The biaxial strain in the (111) plane at which Si (diamond) attains a mean nearest-neighbour distance of 2.3445 Å, within 0.0020 Å, is sought through calculations with PBEsol in CP2K. The computed data cover only the settings -2, -1, 0, +1 and +2 %.

A first calculation at +2 % yields 2.3638 Å. It is known that stretching a crystal usually moves its atoms apart. As the value obtained so far is too high, 0 % is chosen next and yields 2.3609 Å. The last step went the right way but not far enough, so −1 % is next, giving 2.3451 Å. As this lies within the tolerance, no further runs are needed. The search took three runs.

The table below gives every run in sequence.

| strain (%) | mean nearest-neighbour distance (Å) |
|---|---|
| 2 | 2.3638 |
| 0 | 2.3609 |
| −1 | 2.3451 |